The task is to find, among 16 crystals that contain hafnium, a crystal with a density of 9.2 g/cm³, give or take 0.2 g/cm³. Calculations with MACE-MPA-0, carried out in MACE, are made for one candidate after another. The following table gives the known mean atomic mass of each candidate.

\begin{tabular}{lrr}
\hline
candidate & structure & mean atomic mass (u) \\
\hline
BaCaZrHfO6 & Pmmm & 54 \\
HfTiSn2O8 & P-1 & 49 \\
HfTi2SiO8 & C2/m & 36 \\
Ba3HfTi2O9 & P-3m1 & 55 \\
Ba4Zr2HfSnO12 & P4/mmm & 61 \\
HfVAlC & P-6m2 & 67 \\
HfCdB2O6 & R-3 & 41 \\
HfTi2NbO8 & C2/m & 41 \\
HfTa2V2C5 & Imm2 & 70 \\
Zr3HfC4 & Cmmm & 63 \\
Hf2CoP & P2\_1/m & 112 \\
Hf2BC & R-3m & 95 \\
HfNbN & P3m1 & 95 \\
HfNb3Si4 & Pmmn & 71 \\
ZrHf3Nb2N6 & P-3m1 & 75 \\
Hf4WC5 & R-3m & 96 \\
\hline
\end{tabular}

Among crystals that contain hafnium, a higher mean atomic mass has mostly gone together with a higher density in earlier results, and the search uses this to decide which candidate to try. The search begins with HfTi2NbO8, which yields 5.9 g/cm³. Because the last value is too low, the next candidate should have a higher mean atomic mass. HfNb3Si4, at 71 u, is chosen and yields 7.3 g/cm³. A linear estimate from the last two results places the target at a mean atomic mass of roughly 112 u. Among those left, Hf2CoP, with 112 u, is nearest, and its result is 11.6 g/cm³. Since the value lies above the target, we turn to a crystal with a lower mean atomic mass, namely HfNbN with 95 u, and obtain 10.9 g/cm³. Because the last value is too high, the next candidate should have a lower mean atomic mass. ZrHf3Nb2N6, at 75 u, is chosen and yields 10.7 g/cm³. The results gathered so far, read alongside the rule that steered the search, point to a mean atomic mass somewhere between 71 u and 75 u for the crystal we are looking for. None of the remaining candidates lies in that range, so the search stops here. Of all the crystals computed, ZrHf3Nb2N6 came nearest, at 10.7 g/cm³.